The aim is to find, among 12 films that contain silicon, one with an ionisation energy of 5.0 eV, within 0.1 eV. Candidates are calculated one by one with PBEsol in VASP 6.6.1.

From earlier calculations, the band gap is known for every candidate:

```
candidate            crystal structure                     film  band gap (eV)
Zn5Si5C5S3O2(11-20)                  –    8 Å, O at the surface          0.491
Si2Ge3C(100)                      Imm2                    3.6 Å          0.168
LiInSi2O6(001)                    C2/c                   10.1 Å          1.649
SiGe3Sn2(100)                     Imm2          4.2 Å, H-capped          1.085
Mg2BeSi3N6(110)                      –  10 Å, Be at the surface          2.744
GeSiC2(11-20)                      R3m          7.9 Å, H-capped          2.072
SnSiO4(100)                     Pmn2_1                    7.4 Å          0.569
CsRbSiI5Br(010)                   Imm2                   15.9 Å          0.312
Si2GeSnC2(11-20)                  P3m1                    3.5 Å          0.577
SiGe(001)                         C2/c          8.3 Å, H-capped          1.353
Sc2Si2O7(110)                     C2/m                   10.1 Å          4.218
Si2GeSn(11-20)                     R3m         10.2 Å, H-capped          0.849
```

Earlier results for films that contain silicon show that those with a larger band gap mostly have a higher ionisation energy. This guides the choice of candidate.

First: SiGe3Sn2(100). Result: 4.8 eV. The last result is too low. A larger band gap points to SiGe(001) (1.353 eV), which gives 5.0 eV. This crystal meets the target of 5.0 eV, and the search ends after two runs.